Problem: at which pressure does the volume per atom of Mg2ZnC3N6 (C2/m) reach 9.56 Å³, within 0.08 Å³? Calculations with BEEF-vdW in VASP answer this. At settings other than 0, 4, 8 and 16 GPa, no runs are possible.

At 0 GPa, the first run gives 11.21 Å³. Here the value is too high. It is known that pressure lowers the volume per atom, so 8 GPa is chosen next. The run gives 10.33 Å³.

Drawing a straight line through the last two results puts the target at about 15.0 GPa, so 16 GPa is run next and gives 9.60 Å³. This is within the tolerance, so the search ends here.

Each run mentioned above appears in the following table, in the order it was made.

\begin{tabular}{lr}
\hline
pressure (GPa) & volume per atom (Å³) \\
\hline
0 & 11.21 \\
8 & 10.33 \\
16 & 9.60 \\
\hline
\end{tabular}